# Matching a wanted band gap within crystals that contain gallium

The task is to find a band gap of 1.22 eV, within 0.10 eV, among 13 crystals that contain gallium. Candidates are calculated one at a time using G0W0@LDA in ABINIT. Structures used here come from earlier relaxations with PBEsol. For every candidate, the mean atomic mass is known beforehand and given below.

```json
[
  {"candidate": "GaInN2", "structure": "P3m1", "mean atomic mass (u)": 53.1},
  {"candidate": "GaN", "structure": "zinc blende", "mean atomic mass (u)": 41.9},
  {"candidate": "SrGaSiH", "structure": "P3m1", "mean atomic mass (u)": 46.6},
  {"candidate": "Ga3AsP2", "structure": "P3m1", "mean atomic mass (u)": 57.7},
  {"candidate": "SrGaSnH", "structure": "P3m1", "mean atomic mass (u)": 69.3},
  {"candidate": "GaBP2", "structure": "P3m1", "mean atomic mass (u)": 35.6},
  {"candidate": "YGaN2", "structure": "P3m1", "mean atomic mass (u)": 46.7},
  {"candidate": "GaInP2", "structure": "P3m1", "mean atomic mass (u)": 61.6},
  {"candidate": "GaAs", "structure": "zinc blende", "mean atomic mass (u)": 72.3},
  {"candidate": "NbGaO4", "structure": "Cmmm", "mean atomic mass (u)": 37.8},
  {"candidate": "Sc2GaN3", "structure": "P-3m1", "mean atomic mass (u)": 33.6},
  {"candidate": "GaN", "structure": "wurtzite", "mean atomic mass (u)": 41.9},
  {"candidate": "Al2GaN3", "structure": "P3m1", "mean atomic mass (u)": 27.6}
]
```

Earlier results for crystals that contain gallium show that those with a higher mean atomic mass mostly have a smaller band gap. This guides the choice of candidates. The first candidate is GaN (zinc blende), and its band gap comes out as 3.05 eV. This is too high, so the next candidate has a higher mean atomic mass: GaInP2, with 61.6 u. It gives 1.27 eV. This is within the tolerance, so this crystal is the one sought.